The search covers 12 crystals that contain indium. Sought: a density of states near the Fermi level of 0.466 states/eV per atom within 0.010 states/eV per atom, calculated with LDA in GPAW, one candidate per run. Earlier calculations give the following mean nearest-neighbour distance for the candidates.

```
candidate           mean nearest-neighbour distance (Å)
InBSb2 (P-4m2)                                   2.4331
YIn3 (Cu3Au type)                                3.1817
AlInSbN (P3m1)                                   2.1371
In2BSb3 (I-4m2)                                  2.5572
InB2As2P (P3m1)                                  2.0854
In3NiPd (P3m1)                                   2.6461
BaIn3 (Cu3Au type)                               3.4231
GaInSbAs (P3m1)                                  2.5301
LuInCu2 (Heusler)                                2.7548
GaInBi2 (P3m1)                                   2.7519
Sc3InC (Pm-3m)                                   2.4095
InTe (rock salt)                                 3.0390
```

Among crystals that contain indium, those with a larger mean nearest-neighbour distance have mostly had a higher density of states near the Fermi level in earlier results. The choice follows this trend.

The first candidate, In2BSb3, gives 0.122 states/eV per atom. A larger mean nearest-neighbour distance should raise the result. Candidate BaIn3 (3.4231 Å) gives 0.588 states/eV per atom. A straight line through the last two results puts the target at a mean nearest-neighbour distance of about 3.1964 Å. Nearest among those left: YIn3 (3.1817 Å), giving 0.471 states/eV per atom. This crystal meets the target within tolerance, found after three runs. End of search.